Goal: find the biaxial strain in the (0001) plane at which MgCuO2 (P-6m2) has a volume per atom of 10.763 Å³ within 0.030 Å³, using r2SCAN calculations in VASP 6.6.1. At settings other than -1, 0, +1 and +2 %, no runs can be done.

With 0 % as the starting point, the value is 10.812 Å³. The value so far is too high. Since stretching a crystal usually gives it more volume, the next run moves to −1 %, which gives 10.680 Å³. Neither −1 % nor 0 % hits the target of 10.763 Å³ within the tolerance, although the two neighbouring settings bracket it. With 10.812 Å³, 0 % comes closest. On a straight line between their results, the target falls at about −0.4 %.